The task was to find the strain along [001] under uniaxial stress that brought the transverse strain of Cu2O (Pn-3m) to 0.8 %, within 0.1 %. Each run was a rigid-ion Morse calculation done in LAMMPS. We could only run calculations at -1.5, -0.75, +0.75 and +1.5 %, so we limited the search to these settings.

The first run, at +0.75 %, gave -0.4 %.

At this point the value was too low. We knew that a crystal that is stretched in one direction usually shrinks across it, so we chose -1.5 % as the next setting, on the side that this pointed to. It gave 0.8 %. This met the target of 0.8 % within the tolerance, so we stopped.